Tuning the lattice parameter c of SrZrAl2O6 (I-42m) by varying the pressure

The task is to find the pressure at which SrZrAl2O6 (I-42m) has a lattice parameter c of 7.484 Å, within 0.002 Å. For this, calculations are made with rigid-ion Morse in LAMMPS. For this question, the settings at which runs can be carried out are 0, 2.5, 5 and 10 GPa, and no others.

At 0 GPa, the first run gives 7.525 Å. A value that is too high has been obtained. As pressure usually shortens the lattice parameters, the next run is made at 2.5 GPa. This run yields 7.516 Å.

A straight line through the last two runs reaches the target at about 11.4 GPa. The nearest setting available is 10 GPa, where 7.485 Å is obtained. The target is therefore met within the tolerance, and the search ends here after three runs.